## Search for a target ionisation energy among films that contain cadmium

I look among 15 films that contain cadmium for one with an ionisation energy of 8.317 eV, to within 0.030 eV. Each candidate is calculated in turn with PBEsol+D3(BJ) in GPAW 26.7.0. Structure relaxation was done earlier, with PBE. Earlier calculations give the following band gap for the candidates:

```
candidate        crystal structure                     film  band gap (eV)
CdSe(11-20)              NiAs type                   10.2 Å            0.7
Cd2SeS(11-20)                 P3m1                    8.6 Å            1.6
Cd3Te2Se(10-10)                  –  12 Å, Se at the surface            1.0
Cd5Te3Se2(110)                   –  12 Å, Se at the surface            1.0
ZnCdSeS(11-20)                P3m1                    6.2 Å            2.0
Zn2CdS3(100)                 I-4m2                    5.9 Å            2.0
Cd3TeSeS(11-20)               P3m1                    8.8 Å            1.3
Cd5Te3S2(110)                    –   12 Å, S at the surface            0.8
Cd3Te2S(10-10)                   –   12 Å, S at the surface            0.9
CdTe(10-10)                      –  12 Å, Te at the surface            1.1
CdHgTeS(11-20)                P3m1                    8.9 Å            1.1
ZnCdTe2(11-20)                 R3m                    9.0 Å            1.5
LiCdAs(110)           half-Heusler                    4.5 Å            1.0
Cd2HgTe2Se(010)               Imm2                    9.2 Å            0.9
CdF2(111)                 fluorite                   15.9 Å            2.8
```

My choice follows earlier results for films that contain cadmium, in which a larger band gap mostly came with a higher ionisation energy.

I start with Cd5Te3S2(110): 5.521 eV.

That is below the target. I move to a larger band gap and take ZnCdSeS(11-20) (2.0 eV), which gives 6.022 eV.

The result is too low. Next is CdF2(111), with a band gap of 2.8 eV, which is larger. It gives 8.306 eV.

This crystal meets the target of 8.317 eV, and the search is over.